Among 12 crystals that contain tellurium, one is sought whose density equals 6.692 g/cm³ within 0.100 g/cm³. The candidates are calculated one after the other with HSE06+D3 in VASP 6.6.1. The mean atomic mass is known for every candidate and is given in the following table.

```json
[
  {"candidate": "TeH4CN2 (Pnma)", "mean atomic mass (u)": 21.46},
  {"candidate": "ScSiTe3 (P-31m)", "mean atomic mass (u)": 91.17},
  {"candidate": "Bi4Te3SeS2 (Cm)", "mean atomic mass (u)": 136.18},
  {"candidate": "SiSbTe3 (R-3)", "mean atomic mass (u)": 106.53},
  {"candidate": "BiSb3Te4Se2 (Pm)", "mean atomic mass (u)": 124.26},
  {"candidate": "Al2Bi2Te3S3 (Pm)", "mean atomic mass (u)": 95.09},
  {"candidate": "Ga2Bi2Te3S3 (Pm)", "mean atomic mass (u)": 103.64},
  {"candidate": "In2TeSe (Cm)", "mean atomic mass (u)": 109.05},
  {"candidate": "Al2Te5 (C2/m)", "mean atomic mass (u)": 98.85},
  {"candidate": "In2Bi2Te3S3 (Pm)", "mean atomic mass (u)": 112.66},
  {"candidate": "SiTe2 (P2_1/c)", "mean atomic mass (u)": 94.43},
  {"candidate": "InBiTe3 (R3m)", "mean atomic mass (u)": 141.32}
]
```

Since earlier results for crystals that contain tellurium show that a higher mean atomic mass mostly accompanies a higher density, this relation serves as a guide in choosing among the candidates.

The first crystal calculated is SiSbTe3, with a result of 5.462 g/cm³. To raise the result, the search moves to a higher mean atomic mass: Bi4Te3SeS2, with 136.18 u, gives 7.354 g/cm³. The last two results suggest, by a linear estimate, a mean atomic mass of about 125.81 u. BiSb3Te4Se2 is closest among those left, at 124.26 u. It yields 6.663 g/cm³. This lies within the tolerance, and the crystal is accordingly the one sought.